### Which of the films that contain selenium has the wanted ionisation energy

Which of these 11 films that contain selenium has an ionisation energy of 5.841 eV, within 0.050 eV? The ionisation energy is calculated with r2SCAN in the unnamed plane-wave code, one candidate at a time.

Here are the candidates together with their band gap, as found in earlier calculations.

\begin{tabular}{lrrr}
\hline
candidate & crystal structure & film & band gap (eV) \\
\hline
SrAgBiSe3(010) & P2\_1/m & 8.4 Å & 1.58 \\
NaCrSe2(11-20) & R-3m & 7.4 Å & 0.42 \\
MgCd5SeS5(10-10) & P31m & 12.4 Å & 2.27 \\
Zn3Hg2Se5(100) & Imm2 & 4.1 Å & 2.09 \\
CuBSe2(110) & I-42d & 7.4 Å & 1.31 \\
ZnAl4As4Se(11-20) & R3m & 6.0 Å & 0.72 \\
MgSe(11-20) & wurtzite & 10.6 Å & 3.50 \\
Cu2GeSe2S(100) & Cmc2\_1 & 5.8 Å & 0.92 \\
CdHgTeSe(11-20) & P3m1 & 9.1 Å & 1.31 \\
Zn2CdSe3(10-10) & P6\_3mc & 10.6 Å & 1.78 \\
SrAlGaSe4(100) & P4/nbm & 7.7 Å & 2.89 \\
\hline
\end{tabular}

Among films that contain selenium, a larger band gap has mostly gone with a higher ionisation energy in earlier results. That is a useful guide for picking the next candidate. First up is SrAlGaSe4(100), with a result of 6.403 eV. That is too high, so the next candidate has a smaller band gap: Zn3Hg2Se5(100), with 2.09 eV. It gives 5.837 eV. That matches 5.841 eV within the tolerance, so this crystal is the one sought, found after two runs.